**Dependence of the volume per atom of GdTaO4 (P2/c) on biaxial strain in the (100) plane**

We searched for the biaxial strain in the (100) plane at which the volume per atom of GdTaO4 (P2/c) equals 13.503 Å³ to within 0.040 Å³. All runs used SevenNet-l3i5 as implemented in SevenNet 0.13.0. Runs can be performed at 0, +1.5, +3 and +4.5 %, and at no other setting.

A first calculation at 0 % yielded 12.979 Å³.

So far the result is too low. It is known that stretching a crystal usually gives it more volume. The search therefore moves to +3 %. There the value is 13.490 Å³. This lies within the tolerance of the target value. No further runs are needed.